At which biaxial strain in the (010) plane does the volume per atom of MgCd5S6 (Cm) reach 24.064 Å³, within 0.040 Å³? Calculations with r2SCAN in the unnamed code are used to find it. Only the settings -3.6, -2.4, -1.2 and 0 % are available for runs.

A first calculation at 0 % yields 24.901 Å³. The current value is too high. Since stretching a crystal usually gives it more volume, the next run uses -2.4 %, which gives 24.325 Å³.

A linear estimate from the last two runs puts the target near -3.5 %. The next run is at -3.6 %, the closest setting available, and gives 24.041 Å³. This matches the target within tolerance. Three runs in total.

All runs described above are listed below in the order in which they were made.

| strain (%) | volume per atom (Å³) |
|---|---|
| 0 | 24.901 |
| -2.4 | 24.325 |
| -3.6 | 24.041 |